The task here is to find the biaxial strain in its plane at which ZrHfSn2Te8 (single layer) has a work function of 5.29 eV, allowing 0.01 eV either way. The calculations use r2SCAN in GPAW 26.7.0. For this question, I am limited to -0.75, 0, +0.75 and +1.5 %.

My first run is at 0 %. The result is 5.24 eV. The value so far is too low, but I do not yet know which way to go. A second run at +1.5 % gives 5.35 eV. If I draw a straight line through the last two results, it meets the target near +0.68 %. I run the closest available setting, +0.75 %, and obtain 5.29 eV. The run at +0.75 % gives 5.29 eV and so meets the target. I stop here.